The search concerns BAs (zinc blende) and asks which biaxial strain in the (001) plane brings its mean nearest-neighbour distance to 2.01 Å, within 0.01 Å. The answer is obtained from GFN1-xTB calculations in tblite. Calculations are available only at -3, -1.5, 0, +1.5 and +3 %.

Starting at 0 %, the calculation gives 2.04 Å. The value obtained so far is too high. Since stretching a crystal usually moves its atoms apart, the next setting is −1.5 %, which gives 2.03 Å. A straight line through the last two runs reaches the target at about −4.5 %. The nearest available setting lies at −3 %, where the result is 2.01 Å. This lies within the tolerance, and no further runs are required.